For SeS (P2), we look for the pressure that gives a lattice parameter b of 3.8516 Å within 0.0200 Å. Each run is a calculation with PET-OMat-S+D3(BJ) in UPET. The setup permits calculations at 0, 1.5, 3 and 4.5 GPa, and no other values can be chosen.

We begin at 0 GPa and obtain 4.2095 Å. It is known that pressure usually shortens the lattice parameters. With the present value too high, the search therefore continues with 1.5 GPa, and the result is 4.0540 Å. A straight line through the last two runs reaches the target at about 3.5 GPa. The nearest available setting is 3 GPa, which gives 3.9465 Å. The last two runs suggest, by a linear estimate, a setting of about 4.3 GPa. The closest one available is 4.5 GPa, and it yields 3.8582 Å. This agrees with the target of 3.8516 Å within the tolerance, which concludes the search after four runs.